We want the pressure that brings the density of AlBN2 (P-6m2) to 2.326 g/cm³, give or take 0.010 g/cm³. Calculations with PBE+D3(BJ), run in Quantum ESPRESSO, are used to find it. For reference, the available settings are 0, 1, 2 and 4 GPa, and no others.

We begin at 0 GPa, which gives 2.237 g/cm³. Because pressure raises the density, and the current value is too low, 1 GPa is the setting to try next. It gives 2.323 g/cm³. That is within the tolerance of the target, so the search stops here after two runs.